Screening crystals that contain palladium for a chosen net spin moment per atom

Which of these 13 crystals that contain palladium has a net spin moment per atom of 1.11 μB, within 0.05 μB? To answer that, the candidates were calculated one at a time with PBEsol in SIESTA. Here is the density of states near the Fermi level of each candidate, taken from earlier calculations:

```
candidate,DOS within 0.2 eV of the Fermi level (states/eV per atom)
Fe2Co3Pd3 (P-4m2),0.739
FePd (NiAs type),0.801
CoPdPtRu (Pmmm),1.542
FeCo2Pd (P2_1/m),1.062
Fe5Co2NiPd2 (Amm2),0.818
Fe6CoPd (Amm2),0.718
Fe2CoNi4Pd (Pmmm),0.681
Ni3Pd (P-6m2),2.007
Fe4Ni2PdPt (Pmm2),0.731
Fe2CoPd (P4/mmm),0.696
MnFeCo3Pd3 (P2/m),0.924
FeNiPdPt (Pmmm),0.814
MnCoCu3Pd3 (P-4m2),1.115
```

Earlier results for crystals that contain palladium show that those with a higher density of states near the Fermi level mostly have a smaller net spin moment per atom. That gives a sensible way to choose which candidate to try.

I started with FePd, which gives 1.59 μB. Too high, so the next choice is a crystal whose density of states near the Fermi level is higher. That is FeCo2Pd, at 1.062 states/eV per atom, and it comes out at 1.58 μB. That is too high, so the next candidate should have a higher density of states near the Fermi level: MnCoCu3Pd3, with a density of states near the Fermi level of 1.115 states/eV per atom. It gives 0.83 μB. So the search ends here with no hit. It is worth seeing how that conclusion is reached. The results and the guiding rule together say the wanted crystal should have a density of states near the Fermi level between 1.062 states/eV per atom and 1.115 states/eV per atom, and when I checked the candidates we had not run yet, none of them fell between those values. The closest result was MnCoCu3Pd3's, at 0.83 μB.